Searching among crystals that contain barium for a given formation energy

The goal is a crystal with a formation energy of -0.7391 eV/atom, within 0.0900 eV/atom, from among 9 crystals that contain barium. Each candidate is computed separately using PBE in Quantum ESPRESSO.

Earlier calculations provide the following mean nearest-neighbour distance for the candidates.

```json
[
  {"candidate": "BaPbAsI", "structure": "Pmm2", "mean nearest-neighbour distance (Å)": 3.0601},
  {"candidate": "BaSrTi2S6", "structure": "P-6m2", "mean nearest-neighbour distance (Å)": 2.6150},
  {"candidate": "Ba2CaZrHf2O9", "structure": "Amm2", "mean nearest-neighbour distance (Å)": 2.2000},
  {"candidate": "BaSbCl", "structure": "Cc", "mean nearest-neighbour distance (Å)": 2.9918},
  {"candidate": "BaO", "structure": "P6_3/mmc", "mean nearest-neighbour distance (Å)": 2.6369},
  {"candidate": "BaTiSO2", "structure": "Pm", "mean nearest-neighbour distance (Å)": 2.1138},
  {"candidate": "BaVS3", "structure": "P6_3/mmc", "mean nearest-neighbour distance (Å)": 2.5747},
  {"candidate": "BaSr2Zr3O9", "structure": "Cmmm", "mean nearest-neighbour distance (Å)": 2.2538},
  {"candidate": "BaHf2PbO6", "structure": "P4/mmm", "mean nearest-neighbour distance (Å)": 2.2619}
]
```

Previous results for crystals that contain barium relate the two properties. Those with a larger mean nearest-neighbour distance mostly have a higher formation energy, and this directs the choice. The search starts with BaSbCl, which gives -1.1042 eV/atom. This is too low, so a crystal with a larger mean nearest-neighbour distance is next: BaPbAsI, with 3.0601 Å. It gives -0.7383 eV/atom. This crystal is the one sought, and the search ends.